**Exercise: screening indium-doped crystals for a target change in volume per atom**

Exercise: search 14 indium-doped crystals for a change in volume per atom of 2.8 %. The tolerance is 0.1 %. We calculate one candidate at a time with CHGNet 0.3.0 in the chgnet package.

Earlier calculations provide one number per candidate, the distance to the site's neighbours. The table shows them.

```
candidate,crystal structure,defect,mean distance to neighbours (Å)
WSiC2,R3m,"In-doped, cell of 28 atoms",2.1733
CoF2,P4_2/mnm,"In-doped, −1.6% biaxial strain in the (001) plane, cell of 24 atoms",2.1213
SnO2,Pa-3,"In-doped, cell of 24 atoms",2.1923
CdSnO3,R32,"In-doped, cell of 30 atoms",2.2267
Cd3Hg2Te3Se2,R3m,"In-doped, cell of 30 atoms",2.8699
Al2CdSe4,I4_1/amd,"In-doped, cell of 28 atoms",2.6520
ZnSiN2,R3m,"In-doped, −1% biaxial strain in the (0001) plane, cell of 28 atoms",2.1247
FeBO3,R-3c,"In-doped, cell of 40 atoms",2.1822
GaP,zinc blende,"In-doped, cell of 32 atoms",2.5380
Ba2HfTiO6,Fm-3m,"In-doped, cell of 40 atoms",2.1419
Ga2SbAs,P-4m2,"In-doped, cell of 32 atoms",2.7328
LiHgP,R3m,"In-doped, +3% biaxial strain in the (111) plane, cell of 24 atoms",2.6154
V2Mn2O7,C2/m,"In-doped, cell of 33 atoms",2.1991
MgO,zinc blende,"In-doped, cell of 32 atoms",2.1587
```

We can use a trend found in earlier results for indium-doped crystals. In these crystals, the change in volume per atom is mostly smaller where the distance to the site's neighbours is larger. That guides our choice.

We start with In-doped Ga2SbAs. The calculation gives 1.3 %.

This is too low. So we choose a crystal with a smaller distance to the site's neighbours: In-doped CdSnO3, with 2.2267 Å. It gives 0.4 %.

This is unexpected. The result for In-doped CdSnO3 is further from the target, although its distance to the site's neighbours pointed the other way. Other factors besides the distance to the site's neighbours must matter. We carry on. We are below the target. We therefore move to a smaller distance to the site's neighbours. The candidate In-doped ZnSiN2 has 2.1247 Å and gives 1.7 %.

The last result lies below the target. We pick In-doped CoF2, since its distance to the site's neighbours of 2.1213 Å is smaller. Its result is 2.8 %.

This is within the tolerance. So this crystal is the one we were looking for.